## Target minimum direct gap among crystals of space group Pmm2

Which of 12 crystals of space group Pmm2 has a minimum direct gap of 1.11 eV, within 0.10 eV? Candidates are calculated one at a time with HSE03 in VASP. Geometries were relaxed with PBEsol in a preceding step. The following table gives the mean atomic mass of every candidate, known in advance.

| candidate | mean atomic mass (u) |
|---|---|
| AlInSbP | 73.63 |
| Zr3TiSe8 | 79.44 |
| GaInSbP | 84.32 |
| ScTaPb2O6 | 73.63 |
| Zr3TiS8 | 48.17 |
| AlGaAsP | 50.65 |
| ZrTiGe2O6 | 38.03 |
| Zn4TeSe2S | 72.39 |
| Ti2GaTlS6 | 56.22 |
| Si7Ge5 | 46.65 |
| Zr3TiO8 | 37.46 |
| GaInAsP | 72.61 |

For crystals of space group Pmm2, the minimum direct gap is mostly smaller where the mean atomic mass is higher, according to earlier results. The next candidate is chosen on this basis.

ZrTiGe2O6 comes first and gives 3.00 eV. Too high. A candidate with a higher mean atomic mass is next, Ti2GaTlS6 (56.22 u), which gives 1.16 eV. This crystal is the match, found after two runs.